# Share of Se replaced by O as a means of setting the lattice parameter a of Zn4TeSe3 (P-43m)

At which share of Se replaced by O does the lattice parameter a of Zn4TeSe3 (P-43m) come to 5.24 Å, within 0.04 Å? This question is addressed by MACE-MPA-0 calculations performed with MACE 0.3.16. Runs are available exclusively at 0, 33.3, 66.7 and 100 %, and no intermediate settings were examined.

Starting at 100 %, we obtain 4.98 Å. Because the first run, performed at the limiting setting, fell short of the target, the search is confined to one side, and 33.3 % is evaluated next, yielding 5.54 Å.

A linear estimate based on the last two runs places the target near 69 %. The closest setting available is 66.7 %, which yields 5.26 Å. As this matches 5.24 Å within the tolerance, the procedure is complete after three runs.